Among 10 crystals of space group P3m1, I looked for one with an elastic constant C12 of 360 GPa, within 6 GPa, calculating the elastic constant C12 with PET-OMAD-S in UPET for one candidate at a time. The following table gives the formation energy of the candidates, taken from earlier calculations.

```
candidate   formation energy (eV/atom)
Zr3Ta2MoC6                       -0.73
TiZnN2                           -0.96
Ga3BiSbP                         -0.07
AlGePbH                           0.14
HfTa2CN2                         -1.20
Ga3InAsP3                        -0.30
YSc2In3N6                        -0.90
Nb2MoCN2                         -0.73
AlBP2                            -0.21
AlWN2                            -0.77
```

For crystals of space group P3m1, earlier results indicate that the elastic constant C12 is mostly lower where the formation energy is higher. The choice of candidates followed this.

For AlGePbH, the first candidate, the result was 91 GPa.

Since this falls short of the target, I turned to a crystal with a lower formation energy, namely TiZnN2 (-0.96 eV/atom), and obtained 358 GPa.

The target is met by TiZnN2, at 358 GPa, after two runs in all.